Question: which of the 13 crystals of three elements has a mean nearest-neighbour distance of 1.80 Å, within 0.05 Å? The mean nearest-neighbour distance is calculated with PBE in CP2K 2026.2, one candidate at a time.

Known in advance, the mean atomic mass of every candidate:

```
candidate,structure,mean atomic mass (u)
CoPt3Si8,Pmmm,72
ScBN2,P3m1,21
LiGaAg2,Heusler,73
InBN2,R3m,38
LaMgHg2,Heusler,141
Na2HgO2,I4/mmm,56
TiCo6Mo,P4/mmm,62
Ni4BiAs3,Pmm2,84
HfSi2C3,Imm2,45
TiFeTe,half-Heusler,77
AlGa5N6,Cm,38
Ti2SnO6,C222,34
HgSnSe2,R-3m,119
```

The choice is guided by earlier results for crystals of three elements, in which those with a higher mean atomic mass mostly also have a larger mean nearest-neighbour distance. First, ScBN2. Result: 1.70 Å. Too low, so a crystal with a higher mean atomic mass is next: InBN2, with mean atomic mass 38 u. It gives 1.72 Å. Linear estimate from the last two results: mean atomic mass about 106 u. Closest remaining candidate: HgSnSe2, at 119 u. Result: 2.97 Å. The last two results, joined by a straight line, place the target near a mean atomic mass of 43 u. HfSi2C3, with 45 u, comes nearest and gives 1.83 Å. The target is 1.80 Å, and this crystal meets it. Total: four runs.